The task is to find, among 11 crystals that contain zinc, a crystal whose bulk modulus is 42.20 GPa to within 3.00 GPa. Each candidate is calculated separately using UPET 0.3.1 with PET-MAD-S 1.6. Earlier calculations already provide the volume per atom of each candidate. I list these values here.

```
candidate,structure,volume per atom (Å³)
HfTiV2Zn12,I4/mmm,14.3
Zn2Cd4PdPt,Pmm2,17.3
ZnAg3Pt4,I4/mmm,15.7
ZnCdSe2,P-4m2,25.6
K2ZnCdSb2,P-6m2,32.8
Zn2CdHg3S6,P3m1,23.7
Mg3Zn3CdHg5S12,P31m,23.5
MgZn2BeTe4,P3m1,28.3
Zn6Te5S,P-4m2,26.9
ZnCdSnPbAs4,I-4,27.5
ZnCdTe2,R3m,31.7
```

Among crystals that contain zinc, earlier results show that a larger volume per atom mostly goes with a lower bulk modulus. I let this guide which candidate to try.

I started with Zn2CdHg3S6. Its bulk modulus comes out as 60.83 GPa. The value is above the target. I therefore chose Zn6Te5S, with its larger volume per atom of 26.9 Å³, and got 50.42 GPa. From a linear estimate over the last two runs, the volume per atom should be about 29.4 Å³. The closest remaining candidate is MgZn2BeTe4 at 28.3 Å³, which gives 44.42 GPa. This is the crystal I was looking for, so the search ends after three runs.